## Finding the strain along [100] under uniaxial stress that gives a target mean nearest-neighbour distance for OsP2 (Pnnm)

Calculations with r2SCAN in the unnamed code were used to find the strain along [100] under uniaxial stress at which the mean nearest-neighbour distance of OsP2 (Pnnm) is 2.288 Å, within 0.002 Å. Only -2, -1, 0, +1 and +2 % can be run, and nothing in between.

A first run at 0 % yields 2.280 Å. The value so far is too low. Since stretching a crystal usually moves its atoms apart, the next setting to try is +2 %, which gives 2.298 Å. A straight-line estimate through the last two runs gives about +0.9 %. Running the nearest setting, +1 %, yields 2.289 Å. That is close enough to 2.288 Å to be within the tolerance, so no further runs are needed.